# The biaxial strain in the (001) plane required for a target density in ZrHfVN3 (Imm2)

At which biaxial strain in the (001) plane does ZrHfVN3 (Imm2) attain a density of 8.95 g/cm³, to within 0.02 g/cm³? This was determined from SevenNet-l3i5 calculations performed with SevenNet 0.13.0. Calculations are available only at the following settings: -2, -1, 0, +1 and +2 %.

We began at 0 %, which yields 9.09 g/cm³.

It is known that stretching a crystal usually lowers its density. As the value so far was too high, the search moved to +1 %, where the result was 9.00 g/cm³.

A straight line through the last two runs reaches the target at about +1.6 %. The nearest available setting, +2 %, gives 8.91 g/cm³.

Between the neighbouring settings +1 % and +2 %, the computed values enclose the target of 8.95 g/cm³, yet both lie outside the tolerance. The best available result is therefore that of +2 %, 8.91 g/cm³. On linear interpolation, the target would be reached at approximately +1.6 %.